The search covers 14 crystals that contain cadmium and looks for a formation energy of −0.4327 eV/atom ± 0.0500 eV/atom. Each candidate gets its own LDA calculation in Quantum ESPRESSO 7.5.

Each candidate already has a calculated mean nearest-neighbour distance. The values are these:

```json
[
  {"candidate": "Cd4HgRh2Si (R3m)", "mean nearest-neighbour distance (Å)": 2.62},
  {"candidate": "CdS2 (Pa-3)", "mean nearest-neighbour distance (Å)": 2.27},
  {"candidate": "CdAg2Pb (Heusler)", "mean nearest-neighbour distance (Å)": 2.95},
  {"candidate": "ZnCdHgSe3 (P3m1)", "mean nearest-neighbour distance (Å)": 2.51},
  {"candidate": "CdCu2Pb (Heusler)", "mean nearest-neighbour distance (Å)": 2.79},
  {"candidate": "CdHg3S4 (P-43m)", "mean nearest-neighbour distance (Å)": 2.51},
  {"candidate": "MgCdNi4O8 (F-43m)", "mean nearest-neighbour distance (Å)": 1.94},
  {"candidate": "CdPbSe2 (P-4m2)", "mean nearest-neighbour distance (Å)": 2.69},
  {"candidate": "Cd3TeSe2 (P-3m1)", "mean nearest-neighbour distance (Å)": 2.81},
  {"candidate": "LiCdPdSn (F-43m)", "mean nearest-neighbour distance (Å)": 2.78},
  {"candidate": "Cd5Te4S (R3m)", "mean nearest-neighbour distance (Å)": 2.69},
  {"candidate": "ZnCdNi4O8 (F-43m)", "mean nearest-neighbour distance (Å)": 1.93},
  {"candidate": "Cd2SeS (P4/mmm)", "mean nearest-neighbour distance (Å)": 2.73},
  {"candidate": "MgCd (R-3m)", "mean nearest-neighbour distance (Å)": 2.97}
]
```

In crystals that contain cadmium, a larger mean nearest-neighbour distance usually comes with a higher formation energy, according to earlier results. The search relies on this.

The candidate ZnCdNi4O8 goes first and gives −1.1711 eV/atom.

The value is too low. Next comes ZnCdHgSe3, with a larger mean nearest-neighbour distance of 2.51 Å, and it gives −0.4279 eV/atom.

This is the crystal sought. The search takes two runs in all.